Suppose we want the band gap of CdSnO3 (R-3) to be 1.68 eV, within 0.03 eV. At which thickness of a film with (0001) faces does this happen? We find out through calculations with PBEsol, run in VASP 6.6.1. Only 5, 10, 15 and 20 Å are available as settings for the runs, and any answer must be chosen from among them.

A first run at 20 Å gives us 1.36 eV. Since the first run sat at the edge of the available settings and its value was too low, all remaining candidates lie on one side. Of these, 10 Å comes next, and it gives 1.69 eV. The result lies within the tolerance, which means the search is finished. Reaching 1.68 eV took two runs.